For Y3Si6N11 (P4bm), the biaxial strain in the (001) plane is sought at which the density equals 4.096 g/cm³ to within 0.020 g/cm³. The runs were made in MACE 0.3.16 with MACE-MPA-0+D3(BJ). For this question, results can be obtained at -1.5, 0, +1.5 and +3 % only.

A first run was made at 0 %, giving 4.158 g/cm³.

It is known that stretching a crystal usually lowers its density. As the current value is too high, +3 % is chosen for the next run, and a value of 3.970 g/cm³ is obtained.

A straight line through the last two runs reaches the target at about +1.0 %. The nearest available setting, +1.5 %, was run next and gave 4.061 g/cm³.

With +1.5 %, the closest result of 4.061 g/cm³ is obtained, but it is not within the tolerance. The target of 4.096 g/cm³ is enclosed by the results for the neighbouring settings 0 % and +1.5 %. If a straight line is drawn between these two results, the target is reached at about +1.0 %.